**Screening crystals that contain aluminium by Young's modulus**

Our goal is a Young's modulus of 190 GPa, within 10 GPa, among 13 crystals that contain aluminium. We compute the Young's modulus of one candidate after another with PET-MAD-S 1.6 in UPET. Earlier calculations give the formation energy of each candidate:

```
candidate   structure  formation energy (eV/atom)
GaAl3N4            Pm                      -1.405
Al2GaBi3         P3m1                      -0.010
AlB4Sb5           R3m                       0.307
Nb6AlIn          Pm-3                      -0.139
ScAl3In4N8         Cm                      -0.847
Y4AlN5           R-3m                      -1.763
Zr4AlSiN2       P-6m2                      -1.242
ScAl2InN4         R3m                      -1.166
ScAl4InN6          Cm                      -1.427
AlGaBiP          Pmm2                      -0.197
Al2BiAs          P3m1                      -0.222
NaScAl4            Pm                      -0.017
Al7Sb6As          R3m                      -0.294
```

For crystals that contain aluminium, earlier results link a higher formation energy to a lower Young's modulus in most cases. We let this steer the search.

We begin the search with Nb6AlIn and obtain 122 GPa.

Since the value lies below the target, we move to a lower formation energy and take ScAl3In4N8, at -0.847 eV/atom. It yields 190 GPa.

With this crystal the search is complete after two runs, since it is the one we are looking for.